**Finding a crystal with a target volume per atom among crystals of space group P6_3/mmc**

I looked for a crystal among 11 crystals of space group P6_3/mmc whose volume per atom is 33.82 Å³ to within 0.90 Å³, computing one at a time with LDA in VASP.

The mean atomic mass is already known for each candidate:

\begin{tabular}{lr}
\hline
candidate & mean atomic mass (u) \\
\hline
Sn & 118.71 \\
CuF & 41.27 \\
LaSb & 130.34 \\
SnO & 67.35 \\
SiB2 & 16.57 \\
Sr2MgAl3 & 46.75 \\
Re & 186.21 \\
Al & 26.98 \\
As & 74.92 \\
LiBi & 107.96 \\
PbO & 111.60 \\
\hline
\end{tabular}

Among crystals of space group P6_3/mmc, those with a higher mean atomic mass have mostly had a larger volume per atom in earlier results. That guides which candidate to try.

1. I started with SnO. Its volume per atom comes out as 18.25 Å³.
2. As the value fell short of the target, LaSb, whose mean atomic mass is higher at 130.34 u, was calculated next and gave 40.65 Å³.
3. A straight line through the last two results puts the target at a mean atomic mass of about 111.13 u. Closest among those left is PbO (111.60 u), which gives 19.78 Å³.
4. By a linear estimate the target needs a mean atomic mass of about 124.21 u. I ran Sn (118.71 u), the nearest remaining, and got 33.97 Å³.

So this one matches 33.82 Å³, and the search ends here.